# The density of HfTa2C3 (Immm) as a function of biaxial strain in the (001) plane

For HfTa2C3 (Immm), the biaxial strain in the (001) plane is sought at which the density equals 13.79 g/cm³ to within 0.02 g/cm³. The calculations employ PBEsol and were run in VASP 6.6.1. The runs are restricted to 0, +0.75, +1.5 and +2.25 %, and no other settings are available.

The initial run was made at 0 % and produced 14.10 g/cm³. Because stretching a crystal usually lowers its density, a value that is too high indicates which side of the range to pursue. The run at +1.5 % was chosen on that basis and yields 13.80 g/cm³. The search is therefore complete, having required two runs in total.